For Hf2Se3S (single layer), we vary the strain along a shortest lattice vector under uniaxial stress until the ionisation energy matches 5.489 eV within 0.009 eV. All runs use PBEsol in VASP. The available settings are limited to -1.6, -0.8, 0, +0.8 and +1.6 %.

At 0 %, the first calculation yields 5.557 eV. Since one run alone does not reveal the direction and the value is too high, we try +1.6 % next and obtain 5.610 eV.

A linear estimate from the last two runs places the target near -2.05 %. We run the closest available setting, -1.6 %, and obtain 5.424 eV. The last two runs define a straight line that meets the target at about -0.48 %. We therefore calculate at -0.8 %, the nearest option, which gives 5.492 eV. The search therefore ends after four runs, since the result falls within the tolerance.